Which of 10 crystals of space group I-42m that contain selenium has a band gap of 1.825 eV, within 0.080 eV? Candidates are calculated one at a time with r2SCAN in the unnamed code.

For all candidates the mean atomic mass is known in advance. The values are:

```
candidate,mean atomic mass (u)
CdCu2GeSe4,78.50
LiAlCd2Se4,71.83
TlCd2AgSe4,106.62
Zn2GaAgSe4,78.03
Ga4GeSb2Se,84.25
ZnAu2SnSe4,111.74
Zr3HfSe8,90.33
Cu2HgSnSe4,95.28
Cu2HgSiSe4,83.96
Cu3SbSe4,78.54
```

Earlier results for crystals of space group I-42m that contain selenium show that those with a higher mean atomic mass mostly have a smaller band gap. This was used to guide the choice.

The first candidate is TlCd2AgSe4, with a band gap of 0.174 eV. The value is below the target, and Zn2GaAgSe4, with a lower mean atomic mass of 78.03 u, is tried next. It gives 1.269 eV. The result is too low, so a crystal with a lower mean atomic mass is chosen next: LiAlCd2Se4, with 71.83 u. It gives 2.208 eV. Based on the results and the rule used to guide the search, the crystal sought should have a mean atomic mass between 71.83 u and 78.03 u. None of the remaining candidates falls within these limits, so the search was stopped. The nearest value came from LiAlCd2Se4 (2.208 eV).